Calculations with PBEsol in VASP 6.6.1 determine which strain along [0001] under uniaxial stress brings the volume per atom of Ca2Sc2As2C (P-6m2) to 22.751 Å³, within 0.020 Å³. Runs are possible only at the following settings: 0, +1.2, +2.4 and +3.6 %.

The search starts at 0 %, which gives 22.671 Å³.

The current value is too low. Since stretching a crystal usually gives it more volume, the next run moves to +2.4 %, which gives 22.936 Å³.

By a linear estimate through the last two points, the target lies at about +0.7 %. The next run uses +1.2 % and yields 22.763 Å³.

With this result inside the tolerance of the target, the search is complete.